The aim is to find the biaxial strain in the (001) plane at which the maximum atomic spin moment of ScTiCu2 (P4/mmm) equals 0.279 μB to within 0.004 μB. Calculations were performed with LDA in CP2K 2026.2. The calculations used crystal structures that had been relaxed with PBEsol. The computed settings are restricted to -3.6, -2.4, -1.2 and 0 %.

A first run was made at 0 %. It gives 0.364 μB.
A value that is too high at the very end of the range leaves only the settings on one side to be tried, and the search accordingly moved to -1.2 %, where the result was 0.346 μB.
The previous change moved the value toward the target without reaching it. Continuing in the same direction, the run at -3.6 % gives 0.277 μB.
This is within the tolerance, and the search ends after three runs.
The setting that would give exactly 0.279 μB, interpolated between the runs, is about -3.53 %.